### Finding the shear strain between [110] and [001] at which Mn3GaN (Pm-3m) reaches a set mean nearest-neighbour distance

For Mn3GaN (Pm-3m) I look for the shear strain between [110] and [001] that brings the mean nearest-neighbour distance to 2.0424 Å, give or take 0.0005 Å, using PBE in VASP. The settings available to me are 0, +1.8, +3.6 and +5.4 %, and no others.

First run at +5.4 %: 2.0327 Å. Result of the first run too low, and that run used the extreme setting at its end of the range. So I can only move one way. +3.6 % gives 2.0359 Å.

The linear estimate from the last two runs is about −0.1 %. Nearest setting available: 0 %. Result: 2.0425 Å. This is close enough to 2.0424 Å, and the search ends.